Using PBE in ABINIT 10.8.3, we will calculate the electronic permittivity of 13 crystals of three elements one by one until we find one at 4.7, allowing a deviation of 0.1. Before we start, let's look at the minimum direct gap of each candidate, as found in earlier calculations.

| candidate | structure | minimum direct gap (eV) |
|---|---|---|
| NaZnF3 | cubic perovskite | 5.229 |
| Li2BrCl | R-3m | 5.005 |
| KBH4 | F-43m | 6.430 |
| Al5GaN6 | P31m | 3.635 |
| Na6BrCl5 | Cmmm | 4.792 |
| Al5InP6 | P31m | 2.084 |
| Cs2IBr | P4/mmm | 3.743 |
| CaHI | P6_3/mmc | 3.352 |
| CaHCl | P6_3/mmc | 3.699 |
| BaTiO3 | R3m | 3.089 |
| K2IBr | P4/mmm | 3.344 |
| CaHBr | P6_3/mmc | 3.476 |
| AlB2N3 | Imm2 | 3.309 |

Here a trend helps: among crystals of three elements, a larger minimum direct gap mostly goes with a lower electronic permittivity, according to earlier results. This guides which candidate to try next.

We begin with K2IBr. Its calculated electronic permittivity is 3.0. Because the result is too low, we choose Al5InP6, whose minimum direct gap of 2.084 eV is smaller. Its result is 8.6. Using a straight line through the two latest results, the estimate is a minimum direct gap of about 2.962 eV. Of the candidates left, BaTiO3 (3.089 eV) is closest, and its result is 5.4. A straight line through the last two results puts the target at a minimum direct gap of about 3.309 eV. Among the crystals left, AlB2N3 comes nearest (3.309 eV), and it gives 4.7. This is the crystal we were looking for, so the search is finished.